## A target minimum direct gap in crystals that contain aluminium

Here's the question. We have 15 crystals that contain aluminium. Which one has a minimum direct gap of 1.085 eV, within 0.200 eV? We calculate the minimum direct gap with WC in SIESTA 5.4.2, one candidate at a time. The table below shows the volume per atom for each candidate. We have these from earlier calculations.

```
candidate,structure,volume per atom (Å³)
Al3GaO6,R3,8.950
Zn2AlInO5,P6_3/mmc,11.484
Al2GaAs3,P3m1,23.263
Al4In2Sb3As3,Cm,27.986
Al3InN4,Pm-3m,9.759
Al3GaS6,R3,17.656
AlInO3,R-3,10.738
ZnAlSbSe,R3m,26.554
Al2GaSb3,P3m1,29.476
La2ScAlO6,C2/m,11.955
AlN,rock salt,8.366
AlGa2N3,Cm,11.194
AlBiO3,R-3c,10.837
Al2GaP3,P3m1,20.678
AlGaIn2O6,Cm,11.719
```

For crystals that contain aluminium, a larger volume per atom mostly goes with a smaller minimum direct gap. That is what earlier results show. So it guides our choice. The first run is La2ScAlO6, and it gives 3.966 eV. Above target. Next is ZnAlSbSe, whose volume per atom is larger, at 26.554 Å³. We get 0.204 eV. A linear estimate from the last two results says: volume per atom near 23.135 Å³. The nearest candidate left is Al2GaAs3, with 23.263 Å³. Result: 1.046 eV. That matches 1.085 eV. This is the one. It took three runs.